My question here is simple: what biaxial strain in the (001) plane brings the density of La2AlPtSn2 (Imm2) to 7.59 g/cm³, give or take 0.01 g/cm³? To find out, I ran PBE calculations in VASP 6.6.1. Only the following settings could be computed: 0, +0.8, +1.6 and +2.4 %.

I started at +2.4 % and got 7.36 g/cm³. So far the value was too low. It is well established that stretching a crystal usually lowers its density, so the next setting to try was +1.6 %, and it gave 7.44 g/cm³. A straight line through the last two runs reaches the target at about +0.10 %. The nearest setting available is 0 %, and it gives 7.59 g/cm³. This falls within the tolerance, and I stopped there.